We're searching for the biaxial strain in the (0001) plane that gives Al5BN6 (R3) a band gap of 6.34 eV, plus or minus 0.01 eV, by running PBE0@PBE in GPAW 26.7.0 at several settings. The structures weren't relaxed again. They had been relaxed with PBEsol before. We can only run the calculation at a fixed set of settings, namely -0.5, 0, +0.5 and +1 %.

We start at 0 % and get 6.44 eV. That's over the target, and a single run doesn't show the direction. So we try -0.5 %, and that gives 6.54 eV. A straight line through the last two results hits the target at roughly +0.50 %. The nearest setting to that is +0.5 %, which gives 6.34 eV. This result is within the tolerance, which ends the search.

Putting it all together, this table shows each run in the sequence we did them.

| strain (%) | band gap (eV) |
|---|---|
| 0 | 6.44 |
| -0.5 | 6.54 |
| 0.5 | 6.34 |